This search determines the pressure that brings the volume per atom of Zr3Hf2O10 (R-3m) to 10.881 Å³, within 0.020 Å³. Calculations use SevenNet-0+D3(BJ) and are performed in SevenNet 0.13.0. Runs are available only at the following settings: 0, 2.5, 5, 7.5 and 10 GPa.

Starting at 7.5 GPa, the result is 10.677 Å³. Because pressure lowers the volume per atom, and the value obtained so far is too low, the search moves to 5 GPa. This run gives 10.780 Å³. The last two results, joined by a straight line, put the target near 2.5 GPa. The run is made at 2.5 GPa, the closest available setting, and gives 10.889 Å³. The search is terminated: the tolerance is satisfied after three runs.